### Searching crystals of space group C2/m for a given minimum direct gap

The goal: among 8 crystals of space group C2/m, find a minimum direct gap of 6.1 eV. Within 0.2 eV is fine. The minimum direct gap comes from PBEsol, run in VASP 6.6.1, candidate by candidate. The table lists the mean atomic mass for each candidate. We have those numbers already.

```
candidate     mean atomic mass (u)
ZrO2                          41.1
Ba2SiGeF12                    37.7
Sr2HfSnN4                     66.1
ScBiN2                        70.5
Sr3Nb4Pb3S16                  68.0
SnPb4Te5                     158.6
Mg4ZnO5                       24.3
K4NiPdAs4                     62.1
```

We look at earlier results for crystals of space group C2/m. Those with a higher mean atomic mass mostly show a smaller minimum direct gap. So we choose with that in mind. Let's begin with K4NiPdAs4. We get 0.3 eV. That's below the target. We go for a lower mean atomic mass: Ba2SiGeF12, with 37.7 u. Result: 6.0 eV. So this is the crystal we were looking for.